Searching films that contain niobium for a target net spin moment per atom

The aim was to identify which of 11 films that contain niobium had a net spin moment per atom of 0.43 μB within 0.02 μB. Candidates were calculated one after the other with PBEsol in Quantum ESPRESSO.

Earlier calculations had provided the mean nearest-neighbour distance for every candidate, as summarised in the following table.

| candidate | crystal structure | film | mean nearest-neighbour distance (Å) |
|---|---|---|---|
| NbV2Pt2Si(110) | – | 8 Å, Nb at the surface | 2.4846 |
| NbMnP2(10-10) | P-3m1 | 8.5 Å | 2.3460 |
| NbCrO4(100) | I-4m2 | 3.9 Å | 1.8746 |
| NbVN2(100) | Imm2 | 8.5 Å | 2.0454 |
| Nb3V2N5(11-20) | – | 7 Å, V at the surface | 2.0759 |
| NbVO4(100) | P-42_1m | 7.0 Å | 1.8850 |
| NbZn2Fe(110) | P4/mmm | 5.8 Å | 2.5581 |
| BaNbMnAs2(100) | I-4m2 | 4.0 Å | 2.6032 |
| NbCrAlC(11-20) | P-6m2 | 6.0 Å | 2.1463 |
| NbMnAs2(11-20) | P-3m1 | 5.1 Å | 2.4411 |
| TiNbO4(010) | Pnc2 | 9.3 Å | 1.8643 |

For films that contain niobium, earlier results indicated that the net spin moment per atom was mostly larger when the mean nearest-neighbour distance was larger. The choice of candidates followed this trend.

The first candidate was NbVO4(100), with a calculated net spin moment per atom of 0.22 μB. Since the value fell short of the target, the next candidate was chosen with a larger mean nearest-neighbour distance. The calculation for NbCrAlC(11-20) (2.1463 Å) yielded 0.27 μB. The value lay below the target, and the search moved to a larger mean nearest-neighbour distance. The candidate NbMnP2(10-10), with a mean nearest-neighbour distance of 2.3460 Å, gave 0.64 μB. The search terminated after three runs without identifying the wanted crystal. Its mean nearest-neighbour distance was constrained by the results and the guiding rule to lie between 2.1463 Å and 2.3460 Å, yet the untried candidates all lay outside this range. The result closest to it was 0.27 μB, obtained for NbCrAlC(11-20).